## Finding the pressure that gives CoB (Pnma) a chosen volume per atom

We look for the pressure at which CoB (Pnma) has a volume per atom of 7.3 Å³, within 0.1 Å³, using PET-OMat-S in UPET. Runs are possible only at the following settings: 0, 5, 10 and 20 GPa.

The search begins with a run at 0 GPa, which gives 7.8 Å³. The value so far is too high. Since pressure lowers the volume per atom, the next run uses 10 GPa, which gives 7.5 Å³. From the last two runs, a linear estimate places the target at about 16.7 GPa. At 20 GPa, the nearest available setting, we obtain 7.3 Å³. This meets the target of 7.3 Å³ within the tolerance, so no further runs are needed. In total the search took three runs.